Runs with r2SCAN+D4 in the unnamed code were made to find the share of Li replaced by Mg at which LiAlO2 (P4_12_12) had a distance to the site's neighbours of 2.029 Å, within 0.002 Å. Only the settings 0, 6.25, 12.5 and 25 % were available for the runs.

A first calculation was made at 0 %. The result was 1.981 Å.

A value that was too low came from the first run, which had used the setting at the end of the range. The search therefore continued with 6.25 % on the only side left, and this run gave 1.989 Å.

The last step had gone the right way but not far enough, so the next run was made at 12.5 %, further on. It gave 2.000 Å.

From the last two runs, a linear estimate placed the target near 29.0 %. The nearest available setting, 25 %, gave 2.028 Å.

This was within the tolerance of the target, and the search ended after four runs.